### Identification of a crystal with a prescribed mean nearest-neighbour distance among crystals of space group P3m1

Which of 11 crystals of space group P3m1 has a mean nearest-neighbour distance of 2.37 Å, to within 0.01 Å, is determined by calculating one candidate after another with r2SCAN+D3(BJ) in VASP 6.6.1.

The candidates are listed below together with their mean atomic masses, which are known in advance.

```
candidate   mean atomic mass (u)
HfTiS4                        59
CdZnS2                        60
Hf2Sn2SeS7                    75
Nb4TeS7                       60
Bi8Se3S                      162
PtSnSe3S                      97
WMoTe2Se2                    115
Si2Ge5Sn                      67
GaIn3Se2S2                    80
ZnSnN2                        53
In4SeS3                       79
```

The choice of the next candidate was guided by earlier results for crystals of space group P3m1, according to which the mean nearest-neighbour distance mostly rises with the mean atomic mass.

1. Starting with Hf2Sn2SeS7, a value of 2.56 Å is obtained.
2. This result is too high, so a crystal with a lower mean atomic mass is taken next: ZnSnN2, with a mean atomic mass of 53 u. It gives 2.04 Å.
3. The straight line through the latest two results reaches the target near a mean atomic mass of 67 u. Si2Ge5Sn, whose mean atomic mass of 67 u is the closest of the remaining candidates, is calculated next and gives 2.44 Å.
4. As the value exceeds the target, a candidate with a lower mean atomic mass is chosen, namely CdZnS2 (60 u), which yields 2.37 Å.

This crystal is thus the one sought, and no further candidates were calculated. In total, four runs were made.